# A crystal with a set mean nearest-neighbour distance among crystals of space group R3m

Goal: find among 14 crystals of space group R3m one with a mean nearest-neighbour distance of 2.5525 Å within 0.0400 Å. Candidates are calculated one after another using PBE in the unnamed plane-wave code. Candidates and their known mean atomic mass:

\begin{tabular}{lr}
\hline
candidate & mean atomic mass (u) \\
\hline
Al2Ga3As5 & 63.8 \\
Al2Ga3P5 & 41.8 \\
InGaZnO4 & 44.8 \\
GaIn3As2P2 & 78.2 \\
Cs2PtBr3Cl3 & 89.7 \\
Zr2Hf2NbN5 & 70.2 \\
Al2Ga3Sb5 & 87.2 \\
Sn4PbTe2S3 & 103.3 \\
Cd8TeSe4S3 & 89.9 \\
SrCaNCl & 44.3 \\
Ga4InSb5 & 100.3 \\
LaErAsP & 103.0 \\
GaInFeO4 & 43.5 \\
CrCd2FePt2 & 120.5 \\
\hline
\end{tabular}

For crystals of space group R3m, earlier results link mean atomic mass and mean nearest-neighbour distance. A higher mean atomic mass mostly means a larger mean nearest-neighbour distance. The next candidate is chosen on that basis. First: GaInFeO4. Result: 2.0098 Å. That is too low. Next comes a crystal with a higher mean atomic mass: Cd8TeSe4S3, at 89.9 u. It gives 2.6265 Å. Drawing a straight line through the last two results gives a mean atomic mass of about 84.3 u. Al2Ga3Sb5, at 87.2 u, is the nearest candidate left. Its result is 2.6912 Å. Unexpected: Al2Ga3Sb5 ends up further from the target. The mean atomic mass is not the whole story. The search continues. Since the value exceeds the target, the search turns to a crystal with a lower mean atomic mass, namely GaIn3As2P2 (78.2 u). The result is 2.5343 Å. The target was 2.5525 Å. This crystal meets it. No further candidates are needed.